**Searching among crystals of space group Cmmm for a target band gap**

Here we search 8 crystals of space group Cmmm for a band gap of 1.725 eV within 0.100 eV. We run PBEsol+D3(BJ) calculations in SIESTA 5.4.2, one candidate after the other.

Before starting, it helps to look at what is already known. The volume per atom of each candidate has been calculated before and is given below.

```
candidate   volume per atom (Å³)
ZnHgF4                      13.9
Si3GeO8                      8.2
LiBiBr2Cl2                  27.5
Ca8Bi4SO                    27.0
Mg3ZnO4                      9.3
GeSnO4                      10.9
SnSiO4                      10.0
Mg5ZnO6                      9.3
```

The search is guided by a trend seen in earlier results for crystals of space group Cmmm, where a larger volume per atom mostly goes with a smaller band gap.

Our first calculation is for GeSnO4, with a result of 0.486 eV. We fell short, so next comes Si3GeO8, whose volume per atom of 8.2 Å³ is smaller. Its result is 3.602 eV. Fitting a straight line through the last two points, we aim for a volume per atom of about 9.8 Å³. That leads us to SnSiO4 (10.0 Å³), which gives 1.766 eV. That is within the tolerance, so this crystal is the one we wanted.